This search looks for the biaxial strain in the (001) plane that gives Ca2H2BrCl (P4mm) a minimum direct gap of 5.188 eV, allowing 0.007 eV. All runs are done in Quantum ESPRESSO 7.5 with HSE06. Structural relaxation was done in advance, with PBE+D3(BJ). Only the settings -3, -2, -1 and 0 % are accessible to the calculations.

Run 1 is made at -3 %. Result: 5.095 eV.

The first run used the outermost setting and gave a value that is too low. Only settings on one side remain, so the next run uses -2 %. It gives 5.141 eV.

The last two runs define a straight line that meets the target at about -1.0 %. At -1 %, the nearest setting available, the result is 5.184 eV.

The value is within the tolerance. The search ends.